Finding the biaxial strain in the (100) plane that gives AlGaInP3 (Cm) a set strain normal to the plane

The task was to find the biaxial strain in the (100) plane that brought the strain normal to the plane of AlGaInP3 (Cm) to 1.031 %, within 0.100 %. Calculations were done with r2SCAN in VASP. Only the settings -1.6, -0.8, +0.8 and +1.6 % were accessible to the calculations.

The first run, at -0.8 %, gave 0.489 %.

Because a crystal that is stretched in a plane usually gets thinner across it, and the value so far was too low, we moved to -1.6 %. It gave 1.012 %. The value was within the tolerance, which ended the search.